## Which biaxial strain in the (001) plane gives Al3SbAs2 (I-4m2) the volume per atom we want?

At which biaxial strain in the (001) plane does the volume per atom of Al3SbAs2 (I-4m2) reach 24.511 Å³, to within 0.050 Å³? Calculations with PET-OMAD-S in UPET 0.3.1 can answer that. Not every setting is open to calculation. Runs can be carried out at -2, -1, 0, +1 and +2 % only.

At +1 %, the starting point, the result is 25.077 Å³. It is well established that stretching a crystal usually gives it more volume. Given that the current value is too high, -1 % is the natural next choice, and it yields 24.610 Å³.

Closer, but not close enough. Pushing on to -2 % gives 24.349 Å³. Here the search comes up empty. Results for the neighbouring settings -2 % and -1 % enclose the target of 24.511 Å³, but both miss the tolerance. Closest is -1 %, at 24.610 Å³, and a straight line between the two results meets the target near -1.4 %.